Target: a minimum direct gap of 3.31 eV for Sr2HfTiO6 (P4/mmm), with a tolerance of 0.01 eV. We vary the pressure and calculate each case with mBJ in VASP 6.6.1. Structure relaxation was done first, with PBEsol, and the values here build on those structures. The settings we can actually compute are 0, 2.5, 5 and 10 GPa, and no others.

Starting from 0 GPa, we obtain 3.25 eV.

The first run used a setting at the end of the range. Its result was too low. Only settings on one side remain. The next run uses 5 GPa. It gives 3.31 eV. That is inside the tolerance. No further runs are needed.